This section describes a search among 12 crystals of three elements for a formation energy of −0.7403 eV/atom, allowing 0.0900 eV/atom. Candidates are calculated one at a time with SevenNet-0 in SevenNet.

For every candidate we already know the mean atomic mass, as given in the following table.

| candidate | structure | mean atomic mass (u) |
|---|---|---|
| CaCu2Te2 | P-3m1 | 84.47 |
| InAu2Sb | P-6m2 | 157.63 |
| Pd8SiPb3 | P-6m2 | 125.09 |
| YAgAs2 | P4/nmm | 86.66 |
| Hf2TiO6 | Immm | 55.65 |
| Ni2CuSi | Heusler | 52.25 |
| Si3PbO8 | C2 | 34.95 |
| Al2CoIr | P4/mmm | 76.28 |
| Si3SnO8 | P3 | 27.58 |
| LuInCu2 | Heusler | 104.22 |
| NiAgIr2 | P4mm | 137.75 |
| Zr2CN | C2/c | 52.12 |

To guide the choice, we rely on earlier results for crystals of three elements: in these, a higher mean atomic mass is mostly found together with a higher formation energy.

The first candidate is LuInCu2. Its formation energy is −0.3273 eV/atom.

Too high. Following the rule of thumb, we move to a lower mean atomic mass and calculate YAgAs2 (86.66 u), which gives −0.7660 eV/atom.

This is close enough to the target of −0.7403 eV/atom, so this is the crystal we set out to find.